Searching crystals that contain cobalt for a target mean nearest-neighbour distance

Using SevenNet 0.13.0 with SevenNet-l3i5, we calculate the mean nearest-neighbour distance of 14 crystals that contain cobalt, one at a time, looking for a value of 2.4938 Å within 0.0100 Å.

For every candidate, the mean atomic mass is already known and is given in the following table.

\begin{tabular}{lrr}
\hline
candidate & structure & mean atomic mass (u) \\
\hline
BaCoCuAs2 & I-4m2 & 81.93 \\
Li2Mn3CoO8 & R-3m & 26.12 \\
TiCo6W & P-6m2 & 73.16 \\
Fe3Co5 & Amm2 & 57.78 \\
CoNi3Si4 & Pmc2\_1 & 43.42 \\
Al2Co3Ir3 & P-6m2 & 100.93 \\
Ti3TaCo8 & R3m & 66.33 \\
CaCo2P2 & I4/mmm & 43.98 \\
Ta2NbCo3SiGe2 & Amm2 & 89.44 \\
CoCu2Pt & R3m & 95.28 \\
Al4CoNi2Pt & I4/mmm & 59.92 \\
Ga2Co3Sn2 & Cm & 79.09 \\
Sc2Zn4CoPb4 & Pmm2 & 112.65 \\
CoNi3PdPt3 & P-4m2 & 115.83 \\
\hline
\end{tabular}

Previous work on crystals that contain cobalt shows that a higher mean atomic mass mostly comes with a larger mean nearest-neighbour distance, which gives us a sensible order in which to try the candidates. Our first candidate, CoCu2Pt, gives 2.5565 Å. The result is above the target, so we move to a crystal with a lower mean atomic mass. We choose BaCoCuAs2 (81.93 u), which gives 2.6022 Å. The rule of thumb fails here: BaCoCuAs2 lies further from the target than before. The mean atomic mass is not all that counts, and the search continues. Since the value is too high, we try Ti3TaCo8, whose mean atomic mass is lower at 66.33 u. The result is 2.4819 Å. A linear estimate from the last two results suggests a mean atomic mass of about 67.87 u. Among those left, TiCo6W is nearest, with 73.16 u. Its result is 2.4937 Å. That is within the tolerance, so the search ends here after four runs.